Searching among crystals of three elements for a crystal with a target Young's modulus

The task is to find, among 11 crystals of three elements, one with a Young's modulus of 92.12 GPa ± 5.00 GPa. Candidates are calculated one after another with MACE-MPA-0 in MACE 0.3.16.

The table below summarises the mean nearest-neighbour distance for each candidate, taken from earlier calculations.

```
candidate  structure  mean nearest-neighbour distance (Å)
TiAl4W         F-43m                                 2.67
PdPtSi2       Pmn2_1                                 2.44
TaAl3Rh2        P4mm                                 2.58
Fe6Ge2B        P-62m                                 2.27
NaCdSi        P4/nmm                                 2.89
AlGaSe3          R3c                                 2.52
SrTiO3           R3m                                 2.05
Y4P2S3         P-6m2                                 2.74
Ni2AgSn         Pmm2                                 2.68
Zr3Hf3O2          P1                                 2.25
ZrCo2H4       I4_1/a                                 1.70
```

A guide for the search comes from earlier results for crystals of three elements. Within this group, a larger mean nearest-neighbour distance mostly goes with a lower Young's modulus.

The first candidate is ZrCo2H4, with a Young's modulus of 173.43 GPa. Because the last result exceeds the target, Fe6Ge2B is taken next for its larger mean nearest-neighbour distance of 2.27 Å. Its result is 178.10 GPa. With Fe6Ge2B the value moved away from the target, contrary to the rule of thumb. The mean nearest-neighbour distance evidently does not decide everything, and the search goes on. Since the value is too high, the next crystal should have a larger mean nearest-neighbour distance. The choice is Ni2AgSn, at 2.68 Å, and it yields 89.93 GPa. This value satisfies the tolerance, and the search among the crystals stops with this one.